For W3MoS8 (Imm2), the biaxial strain in the (010) plane is sought that brings the effective hole mass to 0.65 mₑ, within 0.01 mₑ, using LDA calculations in SIESTA 5.4.2. Calculations are available only at -3, -2, -1 and 0 %.

The first run, at 0 %, gives 0.62 mₑ. Since the first run sat at the edge of the available settings and fell short of the target, the search can move in one direction only. -1 % comes next and yields 0.65 mₑ. That result meets the target of 0.65 mₑ within the tolerance. The search stops after two runs.